Search over biaxial strain in its plane for a chosen film height of GaInS2 (single layer)

At what biaxial strain in its plane does the film height of GaInS2 (single layer) come to 4.85 Å within 0.01 Å? I determined this with PET-MAD-S 1.6 calculations in UPET. The available runs cover -2, -1, 0, +1 and +2 % and nothing in between.

I start at -1 % and get 4.95 Å.

That is too high, and one run does not tell me which way to go, so I try -2 % next. It gives 4.98 Å.

The linear estimate from the last two points is +2.3 %. I take +2 % as the nearest available setting. It gives 4.85 Å.

That is within the tolerance, so I ended the search here after three runs.

For reference, here are all the runs from this entry, in the order they were made.

```
strain (%)  height (Å)
-1                4.95
-2                4.98
2                 4.85
```